## Finding the biaxial strain in the (001) plane that gives HfO2 (P4_2/nmc) a wanted band gap

The task: find the biaxial strain in the (001) plane at which HfO2 (P4_2/nmc) has a band gap of 4.548 eV, to within 0.006 eV. Each run is a PBE calculation in FLEUR. The structures used here come from an earlier relaxation with PBEsol, a different method. The choice is limited to -3.6, -2.4, -1.2 and 0 %, the only settings at which runs can be made.

We start at -1.2 % and get 4.515 eV. The value is too low. With only one run we cannot yet tell which direction raises it, so a second run follows at -3.6 %: 4.418 eV. Draw a straight line through the last two results: it hits the target near -0.4 %. The nearest setting we can use is 0 %, and it gives 4.547 eV. That is close enough to the target of 4.548 eV, and we are done after three runs.

All runs described so far are collected in the following table in the order of calculation.

```
strain (%)  band gap (eV)
-1.2                4.515
-3.6                4.418
0                   4.547
```